# Finding a crystal with a given minimum direct gap among crystals that contain indium

Our task is to find a crystal. It should have a minimum direct gap of 1.860 eV, within 0.100 eV. The candidates are 11 crystals that contain indium, and we calculate them one by one with LAK in VASP. For each candidate, the mean nearest-neighbour distance has been calculated before. These values are collected below.

| candidate | structure | mean nearest-neighbour distance (Å) |
|---|---|---|
| Al2InP3 | P3m1 | 2.40 |
| Sc2Al2InN5 | R-3m | 2.18 |
| Sc2AlInO6 | R3 | 1.99 |
| AlIn4Sb5 | R3m | 2.84 |
| Sc2InN3 | P-3m1 | 2.28 |
| Sr2NbInO6 | P4/mmm | 2.18 |
| GaInAs2 | R3m | 2.55 |
| Sc4InN5 | I4/m | 2.23 |
| Al2InAs3 | I-4m2 | 2.52 |
| Sc2Hf2InN5 | R-3m | 2.28 |
| AlInO3 | P6_3/mmc | 1.95 |

We can use earlier results for crystals that contain indium. In these, a larger mean nearest-neighbour distance usually comes with a smaller minimum direct gap. So the mean nearest-neighbour distance helps us choose.

1. We start with Sc2AlInO6. The calculation gives 4.750 eV.
2. The result is above what we want. We turn to Al2InAs3, which has a larger mean nearest-neighbour distance of 2.52 Å. Its calculation gives 1.759 eV.
3. This result is too low. So we pick a crystal with a smaller mean nearest-neighbour distance. We choose Al2InP3, whose mean nearest-neighbour distance is 2.40 Å. It gives 2.761 eV.

After three runs, the search has not found the crystal it was looking for. The search rule and the results so far both point to a mean nearest-neighbour distance between 2.40 Å and 2.52 Å. We checked the remaining candidates against this range. None of them falls inside it. For comparison, the closest result was 1.759 eV, for Al2InAs3.